For MgZn (P6_3/mmc), the strain along [0001] under uniaxial stress is varied until the volume per atom reaches 18.24 Å³ within 0.01 Å³, with each run calculated by MACE-MPA-0 in MACE. At settings other than -1.2, 0, +1.2 and +2.4 %, no runs could be done.

At -1.2 %, the first calculation gives 18.07 Å³. Up to this point the value was too low. It is known that stretching a crystal usually gives it more volume, so the search moved to 0 % and obtained 18.15 Å³. A linear estimate from the last two runs puts the target at about +1.4 %, so the next run is at +1.2 %, the nearest setting available. It gives 18.24 Å³. This meets the target within the tolerance, which ended the search.